The question here is which biaxial strain in the (001) plane brings the density of HfWMo2N4 (C2/m) to 11.918 g/cm³ within 0.020 g/cm³. It is answered with r2SCAN calculations in VASP. At settings other than 0, +1, +2 and +3 %, no runs could be done.

The search begins at 0 %, and the result there is 12.086 g/cm³.

Up to this point the value was too high. It is known that stretching a crystal usually lowers its density, so the search moved to +1 % and obtained 11.921 g/cm³.

The difference from the target is within the tolerance, and the search was complete after two runs.